# Search over the biaxial strain in the (001) plane for a target density of Mo4Te5Se3 (Pm)

The aim was to find the biaxial strain in the (001) plane at which the density of Mo4Te5Se3 (Pm) reached 7.74 g/cm³ within 0.01 g/cm³. This was determined from PBE+D3(BJ) calculations in VASP 6.6.1. The grid of settings comprised -2, -1, 0, +1 and +2 % only.

The search began at 0 %, where the value was 7.63 g/cm³. Because stretching a crystal usually lowers its density, and the result up to that point was too low, -1 % was chosen next. It gave 7.68 g/cm³.

A straight line through the last two runs reached the target at about -2.2 %. The nearest available setting was -2 %, which gave 7.74 g/cm³. The value was within the tolerance, and the search was complete after three runs.

Each calculation reported in this section appears in the table below, in the order in which it was run.

```
strain (%)  density (g/cm³)
0                      7.63
-1                     7.68
-2                     7.74
```